Search of crystals that contain tin for a wanted longitudinal speed of sound

Among 9 crystals that contain tin, which one reaches a longitudinal speed of sound of 4.19 km/s, within 0.10 km/s? Candidates are calculated one by one with r2SCAN in the unnamed plane-wave code. For each candidate, the volume per atom is available from earlier calculations:

| candidate | structure | volume per atom (Å³) |
|---|---|---|
| SnP | rock salt | 21.4 |
| GeSnPb2Se4 | P4/mmm | 27.4 |
| SiGeSn2O8 | P2/m | 10.3 |
| PdSnH6 | R-3 | 11.4 |
| SnPb3Se4 | Cmmm | 28.9 |
| GeSn | P2_1 | 25.9 |
| Zr2GeSnO8 | I-42m | 10.9 |
| MgSn3C4N8 | R-3m | 14.7 |
| Co2IrSn3 | Cmmm | 17.7 |

To pick the next candidate, it helps that earlier results for crystals that contain tin show the longitudinal speed of sound mostly falling as the volume per atom rises: a larger volume per atom tends to mean a lower longitudinal speed of sound. The first candidate is Zr2GeSnO8, and its longitudinal speed of sound comes out as 7.05 km/s. To bring the value down, GeSn is next, as its volume per atom is larger (25.9 Å³). The result is 3.93 km/s. The value falls short, so the choice falls on Co2IrSn3, which has a smaller volume per atom of 17.7 Å³. It gives 5.01 km/s. That is too high, so a crystal with a larger volume per atom comes next: SnP, whose volume per atom is 21.4 Å³. It gives 4.83 km/s. After four runs, I have to report no hit. The guiding rule, together with what the runs gave, puts the volume per atom of the wanted crystal between 21.4 Å³ and 25.9 Å³, with 4.19 km/s as the aim. No candidate left untried falls there. Nearest was GeSn, with 3.93 km/s.